This section follows a search for the strain along [010] under uniaxial stress that gives Sc4In3N7 (C2/m) a volume per atom of 12.265 Å³, within 0.010 Å³, the volume per atom being calculated with PBE in the unnamed plane-wave code. At our disposal are runs at the settings -2, -1, 0, +1 and +2 % and at no others, and it is within this set that the answer has to be found.

We begin at 0 %, where the calculation gives 12.158 Å³. It is known that stretching a crystal usually gives it more volume. With the current value too low, this fixes the side on which the search must continue, and the run with +2 % returned 12.267 Å³. This lies within the tolerance, and the search ends here. Interpolating between the runs, one would reach exactly 12.265 Å³ at about +1.96 %.